Our question: among 13 crystals that contain manganese, which one has a density of 7.4 g/cm³, to within 0.2 g/cm³? Each candidate is calculated separately with PBE in VASP. The table below gives the mean atomic mass of each candidate, which we know beforehand.

| candidate | mean atomic mass (u) |
|---|---|
| KYMn2O6 (P-6m2) | 33 |
| ZrNb2Mn8Al (P3m1) | 62 |
| Mn2TeSe (P-4m2) | 79 |
| MnCuAs (P4/nmm) | 64 |
| MnCu2SnO4 (I-42m) | 46 |
| Mn2SeSO8 (Amm2) | 29 |
| MnCrO3 (R-3) | 31 |
| MnMoN2 (P-6m2) | 45 |
| Mn3Ni3Ge2 (Amm2) | 61 |
| Ba2MnSnO6 (P4/mmm) | 54 |
| Mn2P (P-62m) | 47 |
| Mn2PbSb (P-6m2) | 110 |
| Mn6AlGaC2 (P4/mmm) | 45 |

For crystals that contain manganese, earlier results suggest that a higher mean atomic mass usually goes with a higher density. This helps us decide which candidate to try. First up is Mn6AlGaC2, for which we obtain 6.8 g/cm³. To bring the value up toward the target, we try Ba2MnSnO6, with a higher mean atomic mass of 54 u. The result is 6.7 g/cm³. With Ba2MnSnO6, the search moved away from the target despite the rule of thumb. The mean atomic mass does not decide everything, and we continue. Since the value falls short, we look for a higher mean atomic mass. MnCuAs has 64 u, and its result is 7.4 g/cm³. We are now close enough to the target of 7.4 g/cm³, and this crystal is the one we wanted.